# Which of the crystals of space group Fm-3m that contain nitrogen has the wanted density of states near the Fermi level: work so far

We are looking for a crystal among 8 crystals of space group Fm-3m that contain nitrogen whose density of states near the Fermi level is 0.691 states/eV per atom, to within 0.020 states/eV per atom. Each candidate is calculated with PBEsol in the unnamed plane-wave code, one after the other. Earlier calculations already give the volume per atom for every candidate. These values are collected here.

```
candidate  volume per atom (Å³)
Ca6SnBiN2                22.672
Ca6SiGeN2                21.412
Ca6PbBiN2                22.834
Cr6Cu2CN                 10.614
Ca6AuSiN2                21.552
Ca6SiBiN2                22.001
Ca6SiSnN2                22.023
AlFe6BiN2                11.257
```

Among crystals of space group Fm-3m that contain nitrogen, a larger volume per atom has mostly gone together with a lower density of states near the Fermi level in earlier results. That trend helps decide which candidate to try next.

Our first calculation was for Ca6SnBiN2. Its density of states near the Fermi level is 0.462 states/eV per atom.

Too low. We therefore moved to a smaller volume per atom and took Ca6SiGeN2, with 21.412 Å³. It yields 0.804 states/eV per atom.

A linear estimate from the two most recent results gives a volume per atom of about 21.828 Å³. The nearest remaining crystal is Ca6SiBiN2, with 22.001 Å³, and it gives 0.508 states/eV per atom.

Since the value is too low, we picked Ca6AuSiN2, which has a smaller volume per atom of 21.552 Å³. The result is 0.582 states/eV per atom.

After four runs, we stop here without a suitable crystal. To meet the target of 0.691 states/eV per atom, the volume per atom should lie between 21.412 Å³ and 21.552 Å³, as both our results and the search rule indicate. No remaining candidate has volume per atom in that interval. The closest we came was Ca6AuSiN2, with 0.582 states/eV per atom.